### Screening crystals that contain hydrogen for a chosen band gap

We search 8 crystals that contain hydrogen for one with a band gap of 3.1 eV, within 0.1 eV. Each candidate is calculated separately with PBEsol+D3(BJ) in VASP 6.6.1. Here is the volume per atom of each candidate, taken from earlier calculations.

| candidate | structure | volume per atom (Å³) |
|---|---|---|
| MgAl2H8 | P-3m1 | 11.53 |
| NaAlH4 | I4_1/a | 10.27 |
| SrAlSiH | P3m1 | 17.57 |
| NaHS | R3m | 15.53 |
| NaHS | Pbcm | 15.41 |
| NaHS | P2_1/m | 15.53 |
| LiHO | P4/nmm | 7.95 |
| KCdHCO3 | P-6m2 | 12.90 |

We use a trend from earlier results for crystals that contain hydrogen: where the volume per atom is larger, the band gap is mostly smaller.

The first candidate is LiHO. Its band gap comes out as 4.3 eV.

Since the result is too high, the next candidate has a larger volume per atom: MgAl2H8, at 11.53 Å³, giving 4.3 eV.

This is too high, so we pick a crystal with a larger volume per atom: NaHS (Pbcm), at 15.41 Å³. It gives 3.2 eV.

This crystal is the one we were looking for.